Searching crystals of space group P2_1/c for one with the wanted maximum zone-centre phonon frequency without LO shift

To find a crystal with a maximum zone-centre phonon frequency without LO shift of 3030 cm⁻¹ (within 70 cm⁻¹) among 12 crystals of space group P2_1/c, I ran rVV10 calculations in the unnamed code, one candidate after another.

The table below lists each candidate together with its mean atomic mass, known beforehand.

| candidate | mean atomic mass (u) |
|---|---|
| PdSeS | 72.48 |
| C5Br4 | 42.19 |
| TeH3C4 | 22.33 |
| H3CF | 6.81 |
| HC5SIO | 26.22 |
| H4C5 | 7.12 |
| C5F4 | 15.12 |
| C5Cl4 | 22.43 |
| As2TeH4C | 36.69 |
| H2C3S2 | 14.60 |
| CdH6C2 | 15.83 |
| H2SeC4N | 17.88 |

Past results for crystals of space group P2_1/c show the mean atomic mass and maximum zone-centre phonon frequency without LO shift moving in opposite directions for the most part, with a higher mean atomic mass generally meaning a lower maximum zone-centre phonon frequency without LO shift. That shaped the order of the search.

The search began with C5Br4, giving 1484 cm⁻¹. The value falls short, which calls for a lower mean atomic mass. H2C3S2, with 14.60 u, gave 3140 cm⁻¹. Drawing a straight line through the two latest results gives about 16.43 u for the mean atomic mass. CdH6C2, at 15.83 u, is the nearest of the remaining crystals, and its result was 3055 cm⁻¹. So this is the crystal in question, and the search ended after three runs.